**How the mean nearest-neighbour distance of ZnTe (zinc blende) depends on shear strain between [110] and [001]**

I ran SG4 in VASP to find the shear strain between [110] and [001] at which ZnTe (zinc blende) reaches a mean nearest-neighbour distance of 2.617 Å. The tolerance was 0.001 Å. The runs are limited to 0, +1.12, +2.25 and +3.38 %.

At 0 %, the first result is 2.625 Å. Since the first run already used a setting at the end of the range, there was nowhere to go but back. Its value had been too high. I moved to +2.25 %. That run gives 2.618 Å. At +2.25 % I get 2.618 Å, which is within tolerance. That ends the search after two runs.